Search over 8 crystals that contain boron for a Fermi velocity of 3.6 ×10⁵ m/s, within 0.3 ×10⁵ m/s. One r2SCAN calculation per candidate, run in Quantum ESPRESSO. Before the calculations, each structure was relaxed using PBEsol.

Already available for all candidates is the mean atomic mass:

| candidate | structure | mean atomic mass (u) |
|---|---|---|
| NiB | CsCl type | 35 |
| BP | NiAs type | 21 |
| FePtB2 | Amm2 | 68 |
| TaB2 | P6/mmm | 68 |
| FeNiB2 | Amm2 | 34 |
| BN | WC type | 12 |
| BP | rock salt | 21 |
| MoB2 | P6/mmm | 39 |

Among crystals that contain boron, a higher mean atomic mass has mostly gone with a lower Fermi velocity in earlier results. The search uses this to pick candidates.

1. Run 1, BP (NiAs type): 11.2 ×10⁵ m/s.
2. The result is too high. Moving to a higher mean atomic mass, FePtB2 at 68 u gives 3.6 ×10⁵ m/s.

This crystal meets the target within the tolerance. The search stops here.